Goal: find which of 10 crystals of space group P2_1/c has a minimum direct gap of 1.0 eV, within 0.1 eV. Candidates are calculated one at a time with PBEsol in VASP 6.6.1. Known mean atomic masses of the candidates:

| candidate | mean atomic mass (u) |
|---|---|
| HfO2 | 70.16 |
| ZrSiO4 | 30.55 |
| RuSbS | 84.96 |
| BaPS3 | 52.90 |
| YCuSe2 | 77.60 |
| BiAsO4 | 57.98 |
| Ag2BiS3 | 86.82 |
| PtI2 | 149.63 |
| ScOF | 26.65 |
| LaYAl2O6 | 37.78 |

Earlier results for crystals of space group P2_1/c show that those with a higher mean atomic mass mostly have a smaller minimum direct gap. This guides the choice. We start with ZrSiO4. Its minimum direct gap comes out as 2.7 eV. Since the value is too high, we pick HfO2, whose mean atomic mass is higher at 70.16 u. The result is 4.0 eV. The result for HfO2 moved away from the target, against the rule of thumb, so mean atomic mass is not all that counts. The search continues. Since the value is too high, we pick PtI2, whose mean atomic mass is higher at 149.63 u. The result is 1.0 eV. PtI2 meets the target with 1.0 eV, after three runs.